Calculations with r2SCAN+D3(BJ) in VASP 6.6.1 are carried out on 8 crystals of space group R3, one at a time, to find one with a minimum direct gap of 3.89 eV, within 0.08 eV. The geometries were taken from an earlier relaxation carried out with PBE.

The known values of mean atomic mass for the candidates are given below.

| candidate | mean atomic mass (u) |
|---|---|
| AlGaIn2O6 | 42.23 |
| GaInSn2O6 | 51.80 |
| MgCdSn2O6 | 47.01 |
| GaIn3O6 | 51.02 |
| AlGa3O6 | 33.21 |
| MgCdGe2O6 | 37.80 |
| ZnCdGe2O6 | 41.90 |
| Mg2SiGeO6 | 24.53 |

For crystals of space group R3, previous results indicate that the minimum direct gap is mostly smaller where the mean atomic mass is higher. The next candidate is chosen on this basis.

Starting with ZnCdGe2O6, the result obtained is 2.41 eV.

As the result is too low, a candidate with a lower mean atomic mass is taken next. For AlGa3O6 (33.21 u), the calculation gives 3.87 eV.

This crystal is therefore the one sought, and the search ends after two runs.